**Adjusting biaxial strain in the (001) plane to reach a target minimum direct gap in AlN (rock salt)**

For AlN (rock salt), the biaxial strain in the (001) plane is sought at which the minimum direct gap equals 5.98 eV to within 0.02 eV. The calculations employ AM05 and were run in VASP. Only the settings -3.6, -2.4, -1.2 and 0 % are open to calculation in the present work.

The initial run was made at −2.4 % and produced 5.93 eV. This value is too low, and a single run does not show in which direction to proceed. A second run was therefore made at −3.6 %, giving 6.01 eV. Between the neighbouring settings −3.6 % and −2.4 % the result passes the target of 5.98 eV, yet neither setting lies within the tolerance. The nearest result is that of −3.6 %, namely 6.01 eV. Interpolating linearly, the target would be reached at roughly −3.2 %.